Selecting one of the crystals that contain molybdenum by its density

The search looks among 10 crystals that contain molybdenum for one with a density of 6.9 g/cm³, to within 0.2 g/cm³. Candidates are calculated one after the other with PBEsol in the unnamed code. The mean atomic mass of each candidate is already known and is listed below:

| candidate | mean atomic mass (u) |
|---|---|
| Ti3Al2MoN2 (P3m1) | 40 |
| Cr2W3MoN6 (R3) | 70 |
| WMoSi2Ge2 (Amm2) | 80 |
| TiNbMo2 (Cmmm) | 83 |
| ZrMo2 (cubic Laves) | 94 |
| Fe2Mo2N (P4/mmm) | 64 |
| VMoSi2Ge2 (Aem2) | 58 |
| Ti3Cu2Mo (P4/mmm) | 61 |
| W2MoO9 (P-3m1) | 51 |
| TaNbMo2 (Heusler) | 116 |

Earlier results for crystals that contain molybdenum show that those with a higher mean atomic mass mostly have a higher density. This guides the choice of the next candidate. Starting with Fe2Mo2N, the density comes out at 9.3 g/cm³. The result is above the target. The next candidate, Ti3Al2MoN2, has a lower mean atomic mass of 40 u and gives 5.2 g/cm³. A straight line through the last two results puts the target at a mean atomic mass of about 50 u. Among the crystals left, W2MoO9 comes nearest, at 51 u, and gives 6.2 g/cm³. By a linear estimate from the last two results, the target lies near a mean atomic mass of 59 u. The closest remaining candidate is VMoSi2Ge2 (58 u), which gives 7.0 g/cm³. Since the value is within the tolerance, this crystal is the answer, and no further crystals need to be checked.